The basal-plane Drude plasma energy we want: a search through crystals of three elements

You want to know which of 11 crystals of three elements comes to a basal-plane Drude plasma energy of 3.78 eV, give or take 0.10 eV. I work through them one at a time with r2SCAN in the unnamed code. The table below lists the Fermi velocity of each candidate from earlier calculations.

```
candidate        mean Fermi velocity (×10⁵ m/s)
ScTiN2 (R-3m)                               5.8
PdIrO2 (R-3m)                               4.2
WGeC2 (P-4m2)                               5.6
TiAl2Ag (P3m1)                              2.4
ZrNbSi2 (R-3m)                              4.0
ZrMoSi2 (R-3m)                              3.7
TiTaN2 (P-3m1)                              3.5
TiNbSi (P3m1)                               4.1
Ti2CO (R-3m)                                4.7
TaRhW2 (P4/mmm)                             4.2
TaVC (P3m1)                                 3.0
```

The choice follows a trend from earlier results for crystals of three elements: a higher Fermi velocity mostly comes with a higher basal-plane Drude plasma energy.

First comes TiNbSi. Its basal-plane Drude plasma energy is 4.67 eV. That is too high, so I take a crystal with a lower Fermi velocity next: TiTaN2, whose Fermi velocity is 3.5 ×10⁵ m/s. It gives 5.38 eV. TiTaN2 goes the wrong way, contrary to the rule of thumb. The Fermi velocity alone does not decide the result. Since the result lies above the target, I pick TiAl2Ag, whose Fermi velocity is lower at 2.4 ×10⁵ m/s. It gives 3.78 eV. This meets the target 3.78 eV within the tolerance, and the search ends with this crystal.